We have 9 indium-doped crystals. We want one with a change in volume per atom of 1.40 %, give or take 0.20 %. Each candidate is calculated separately with PBE in VASP. First, the known values. Earlier calculations give each candidate's distance to the site's neighbours, as listed here.

| candidate | crystal structure | defect | mean distance to neighbours (Å) |
|---|---|---|---|
| SnPbTeS | R3m | In-doped, cell of 28 atoms | 3.019 |
| MnHgTe2 | P-4m2 | In-doped, cell of 32 atoms | 2.891 |
| MgAl3B8 | P6/mmm | In-doped, cell of 48 atoms | 2.563 |
| SnSiO4 | C222_1 | In-doped, cell of 24 atoms | 2.056 |
| Mg2ZnO3 | Immm | In-doped, cell of 30 atoms | 2.240 |
| ZrO2 | P4_2/nmc | In-doped, cell of 24 atoms | 2.137 |
| Ge2SnTeSe2 | P3m1 | In-doped, cell of 24 atoms | 2.938 |
| CuO | P4_2/mmc | In-doped, cell of 32 atoms | 2.142 |
| Zr3Cu4Si2 | P-62m | In-doped, cell of 27 atoms | 2.606 |

Among indium-doped crystals, earlier results link the two properties. A larger distance to the site's neighbours mostly comes with a smaller change in volume per atom. That guides the next choice. The first candidate is In-doped SnPbTeS. Its change in volume per atom comes out at -2.46 %. The value is below the target. Next comes a crystal with a smaller distance to the site's neighbours: In-doped MgAl3B8, at 2.563 Å. Its result is 1.44 %. This is close enough to 1.40 %. So this crystal is the one we wanted.